### Looking through crystals that contain tin for a given minimum direct gap

Among 9 crystals that contain tin, one is sought whose minimum direct gap is 1.185 eV within 0.040 eV. Calculations with PBEsol in GPAW are run on one candidate after another. The geometries used here had been relaxed with rVV10 first. The table below gives the mean atomic mass of each candidate, which is known beforehand.

| candidate | mean atomic mass (u) |
|---|---|
| MgZn2Sn3O6 (P3m1) | 51 |
| GeSnTeSe (R3m) | 99 |
| Sn4Te2SeS (Pm) | 105 |
| SnPb3Te2Se2 (Pm) | 144 |
| PtSnS4 (P-3m1) | 74 |
| Ge3SnTeSe3 (Pm) | 88 |
| Ge3SnTe2Se2 (Pm) | 94 |
| SnPbTeSe (R3m) | 133 |
| HfSn4S10 (P-3m1) | 65 |

We can use a trend seen before in crystals that contain tin: a higher mean atomic mass mostly comes with a smaller minimum direct gap. It points to the next candidate.

We start with HfSn4S10 and get 1.342 eV. The last result sits above the target. Next comes PtSnS4, with its higher mean atomic mass of 74 u, and it gives 1.196 eV. This is the crystal we were looking for, so the search stops here.